The question is which of 13 crystals that contain oxygen has an elastic constant C44 of 17 GPa, within 3 GPa. The elastic constant C44 is calculated for one candidate at a time, with r2SCAN in the unnamed code. The table below gives the formation energy for each candidate. These values come from earlier calculations.

| candidate | formation energy (eV/atom) |
|---|---|
| LiNbO3 (R-3) | -2.767 |
| Rb2KTa3O9 (P3m1) | -2.862 |
| Gd2O3 (P-3m1) | -3.689 |
| In2CdO4 (spinel) | -1.698 |
| RbKSn2O3 (R-3m) | -1.577 |
| Ca2ZrTiO6 (P4/mmm) | -3.370 |
| Ca2ScBiO6 (R-3) | -2.651 |
| Zn2SiSnO6 (R3) | -2.010 |
| Li2LuInO4 (I-4m2) | -2.550 |
| Y2ScAlO6 (P-6m2) | -3.686 |
| Nb3GeO8 (P4/mmm) | -2.313 |
| CaTiO3 (cubic perovskite) | -3.385 |
| LaLuAl2O6 (P-3m1) | -3.395 |

For crystals that contain oxygen, earlier results link formation energy and elastic constant C44. When the formation energy is higher, the elastic constant C44 is mostly lower. This guides the search. The first crystal tried is Y2ScAlO6. The result is 106 GPa. The value lies above the target. So the next candidate should have a higher formation energy. We take Zn2SiSnO6, whose formation energy is -2.010 eV/atom. The result is 104 GPa. Since the result is too high, the next candidate has a higher formation energy. It is RbKSn2O3, whose formation energy is -1.577 eV/atom. The calculation gives 17 GPa. This value is close enough to 17 GPa. The search is complete after three runs.